Among 10 crystals that contain gallium, I looked for one with a minimum direct gap of 1.16 eV within 0.09 eV, calculating the minimum direct gap with LDA in ABINIT for one candidate at a time. All calculations start from structures that I relaxed previously with r2SCAN.

The candidates and their known mean atomic masses are shown in the table below.

| candidate | structure | mean atomic mass (u) |
|---|---|---|
| GaP | zinc blende | 50.35 |
| Ga2InN3 | P6_3mc | 49.38 |
| ScNb2GaO8 | C222 | 35.71 |
| GaInAsP | Pmn2_1 | 72.61 |
| GaN | rock salt | 41.87 |
| HfGaAu | half-Heusler | 148.39 |
| GaAu2BiO4 | P-3m1 | 92.08 |
| Ga3B2N5 | I-4m2 | 30.08 |
| ScAlGa2N4 | Pm | 33.43 |
| GaAlN2 | P3m1 | 31.18 |

Within crystals that contain gallium, earlier calculations show that the minimum direct gap mostly moves against the mean atomic mass, such that a higher mean atomic mass means a smaller minimum direct gap. The search followed this trend. My first calculation was for GaN, giving 2.83 eV. The value exceeds the target. I therefore chose a candidate with a higher mean atomic mass, namely GaAu2BiO4 (92.08 u), and obtained 1.17 eV. This crystal is therefore the one I was looking for.